## Finding a wanted minimum direct gap among crystals that contain caesium

In this section I look among 10 crystals that contain caesium for one whose minimum direct gap is 1.45 eV, to within 0.10 eV. Each candidate was calculated in turn with LDA, using ABINIT. The crystal structures used here had previously been relaxed with r2SCAN. The following table shows the mean atomic mass for each candidate, known in advance.

| candidate | structure | mean atomic mass (u) |
|---|---|---|
| Cs4HgP2 | R-3m | 113.45 |
| Cs2PtC2 | P-3m1 | 96.98 |
| CsPbCl3 | cubic perovskite | 89.29 |
| Cs2TiF6 | P-3m1 | 47.52 |
| Cs2Ba2Br3Cl3 | Pmm2 | 88.65 |
| CsPbF3 | cubic perovskite | 79.42 |
| Cs2CdSeSO6 | R3m | 53.20 |
| Cs2AlGaS4 | C2 | 61.35 |
| CsGeI3 | cubic perovskite | 117.25 |
| CsGeBr3 | cubic perovskite | 89.05 |

My choice is guided by earlier results for crystals that contain caesium, in which those with a higher mean atomic mass mostly show a smaller minimum direct gap.

The search starts with CsGeI3. Its minimum direct gap is 0.53 eV.

Since the value falls short of the target, the next candidate should have a lower mean atomic mass. I chose Cs2PtC2 (96.98 u) and obtained 1.23 eV.

A straight line through the last two results puts the target at a mean atomic mass of about 90.61 u. Of the remaining candidates, CsPbCl3 comes nearest, at 89.29 u, and it gives 1.89 eV.

In all, I made three runs in this search. On the evidence of those runs and of the rule by which candidates were chosen, the crystal I was seeking should have a mean atomic mass between 89.29 u and 96.98 u, but no candidate left untried lies in that interval. The closest value among my results was 1.23 eV, obtained for Cs2PtC2.